We want the pressure at which H5C9SClO (P-1) has a lattice parameter b of 8.3758 Å, to within 0.0300 Å. The runs use r2SCAN+D4 in the unnamed plane-wave code. The available settings are 0, 2, 4 and 8 GPa. There are no runs at any other setting.

At 0 GPa, the result is 8.7829 Å. We know that pressure usually shortens the lattice parameters. With the current value too high, that points to 4 GPa, and the run there gives 8.3735 Å. That meets the target of 8.3758 Å within the tolerance, which ends the search. Interpolated between the runs, the setting for exactly 8.3758 Å is about 3.98 GPa.